At which strain along [1-100] under uniaxial stress does the transverse strain of CoNiRuSi6 (P3m1) reach 0.83 %, to within 0.09 %? Calculations with SevenNet-l3i5 in SevenNet 0.13.0 can answer that. Runs are possible at -2, -1, +1 and +2 %, and at no other settings.

The search opens at +2 %, with a result of -0.88 %.
It is well established that a crystal that is stretched in one direction usually shrinks across it. Given that the current value is too low, -1 % is the natural next choice, and it yields 0.44 %.
Drawing a straight line through the last two results points to roughly -1.9 %. The closest setting on offer, -2 %, yields 0.88 %.
This lands close enough to the target of 0.83 %, and the search stops there.